The question is at which biaxial strain in the (100) plane the electron mean free path at 300 K of CaCuO2 (P4/mmm) reaches 29.0 nm, within 0.2 nm. I answer it with PBEsol calculations in the unnamed code. I can run the calculations only at the following settings: -1, 0, +1 and +2 %.

At 0 %, the first calculation yields 30.6 nm. The result exceeds the target. To see which way to move, I make a second run at +2 %, which gives 26.4 nm. A straight line through the last two runs reaches the target at about +0.8 %. The nearest available setting is +1 %, which gives 29.0 nm. The result lies within the tolerance. I end the search after three runs.